The mean nearest-neighbour distance of Zr5TiN6 (C2/m) is to be brought to 2.244 Å, within 0.001 Å, by choosing the strain along [001] under uniaxial stress. PBEsol calculations in VASP are used. Runs can be made at 0, +1.5, +3 and +4.5 % only.

The search starts at 0 %. This gives 2.224 Å. The result so far was too low. Since stretching a crystal usually moves its atoms apart, the next run used +1.5 %. It gave 2.232 Å. The direction was right, but the step was too short. A run at +3 % follows. The result is 2.239 Å. A linear estimate from the last two runs puts the target near +4.1 %. The closest setting is +4.5 %, which gives 2.244 Å. The value is within the tolerance of the target, so the search stopped.